### Crystals that contain germanium: locating a target effective electron mass

Exercise: which of 10 crystals that contain germanium has an effective electron mass of 0.131 mₑ, within 0.020 mₑ? The effective electron mass is calculated one candidate at a time with PBEsol in Quantum ESPRESSO. Before the calculations, each structure was relaxed using PBE. From earlier calculations, the candidates have the following band gap:

| candidate | band gap (eV) |
|---|---|
| Si3Ge3N8 (P-6) | 3.0 |
| ZrHfSiGeO8 (I-4m2) | 4.5 |
| SiGe (wurtzite) | 0.3 |
| Si9Ge5 (R3m) | 0.4 |
| CsRbGeF6 (F-43m) | 5.9 |
| SrGeO3 (R32) | 1.3 |
| SiGe5N8 (Pm) | 2.1 |
| ZrGeO4 (P2_1/c) | 2.3 |
| SiGe3O8 (C2) | 3.6 |
| SiGeO4 (F-43m) | 4.1 |

Among crystals that contain germanium, a larger band gap mostly goes with a larger effective electron mass, according to earlier results. The search uses this rule.

A first calculation, for SiGe5N8, yields an effective electron mass of 0.268 mₑ.

The value exceeds the target, so the choice moves to a smaller band gap. Si9Ge5 (0.4 eV) gives 0.263 mₑ.

This result is too high. A crystal with a smaller band gap is tried next. That is SiGe, with a band gap of 0.3 eV. It gives 0.126 mₑ.

This is the required crystal. The search took three runs.